Which strain along [110] under uniaxial stress gives the maximum zone-centre phonon frequency without LO shift we want for AlCuTe2 (I-42d)

For AlCuTe2 (I-42d) we search for the strain along [110] under uniaxial stress that gives a maximum zone-centre phonon frequency without LO shift of 330 cm⁻¹ within 1 cm⁻¹. Each run is a PBEsol calculation in SIESTA. Runs are possible only at -2.4, -1.2, 0, +1.2 and +2.4 %.

At 0 % the result is 323 cm⁻¹.

Too low, but one point says nothing about the direction. A second run at -2.4 % gives 330 cm⁻¹. This is close enough to the target of 330 cm⁻¹, and the search stops after two runs.